### Choosing the biaxial strain in the (001) plane that gives Y3TaO7 (C222_1) its target mean nearest-neighbour distance

Problem: at which biaxial strain in the (001) plane does the mean nearest-neighbour distance of Y3TaO7 (C222_1) reach 2.1286 Å, to within 0.0020 Å? This is answered by calculations with MACE-MPA-0 in MACE 0.3.16. Restrict the search to -3, -1.5, 0, +1.5 and +3 %, since these are the only settings at which runs can be carried out.

Run 1 at 0 %: 2.1110 Å.

So far the result is too low, and stretching a crystal usually moves its atoms apart. This points to +3 %, where we obtain 2.1285 Å.

This is within the tolerance of the target, so the search ends here.